For Ge3C (Cm), the share of Ge replaced by Al is to be found at which the lattice parameter c equals 10.9358 Å within 0.0200 Å. Runs are made with GFN1-xTB in tblite. Runs are limited to the following settings: 0, 3.7, 5.56 and 11.11 %.

The initial run is carried out at 3.7 % and gives 10.6610 Å. As the result is too low and a single run does not indicate the direction, a second calculation is performed at 0 %, yielding 10.5792 Å.

Moving this way led away from the target, so the next run is made at 5.56 %, yielding 10.7604 Å. A straight line through the last two runs reaches the target at about 10.9 %. The nearest available setting, 11.11 %, gives 10.9327 Å. The result agrees with the target, 10.9358 Å, to within the tolerance. The search is therefore stopped.